Determination of the pressure at which Cr4AlCuS8 (F-43m) attains a prescribed maximum atomic spin moment

The aim is to find the pressure that brings the maximum atomic spin moment of Cr4AlCuS8 (F-43m) to 2.700 μB, within 0.007 μB. This is done by a sequence of calculations with PBEsol in VASP 6.6.1. The settings open to calculation are restricted to 0, 4, 8 and 12 GPa.

The search is begun at 0 GPa, where 2.839 μB is obtained.

The first run was made at the outermost setting available, and the value it gave lies above the target. Only settings on one side therefore remain, and the next run is made at 4 GPa, which gives 2.797 μB.

A linear estimate from the last two runs places the target at about 13.2 GPa. The run is therefore made at 12 GPa, the nearest available setting, and yields 2.704 μB.

The deviation from the target of 2.700 μB is within the tolerance, so the search stops here, after three runs in all.